### Finding the biaxial strain in the (110) plane that gives TlClO4 (F-43m) a chosen band gap

The aim here is to find the biaxial strain in the (110) plane at which the band gap of TlClO4 (F-43m) reaches 6.175 eV, to within 0.004 eV. This was done with calculations using HSE06@PBE in GPAW. Before these calculations, the structures were relaxed using a different method, PBE. In practice, runs were possible at the following settings and no others: 0, +0.75, +1.5 and +2.25 %.

Starting at 0 % gives a value of 6.234 eV. The first run used the setting at one end of the available range, and the value it gave was too high. This meant that only the settings on one side of it were left to try, so the next run used +0.75 %, which gave 6.207 eV. A linear estimate from the last two runs puts the target at roughly +1.64 %, so the next run was at +1.5 %, the closest setting available. It gives 6.175 eV. The result at +1.5 %, 6.175 eV, meets the target of 6.175 eV, and the search was complete after three runs.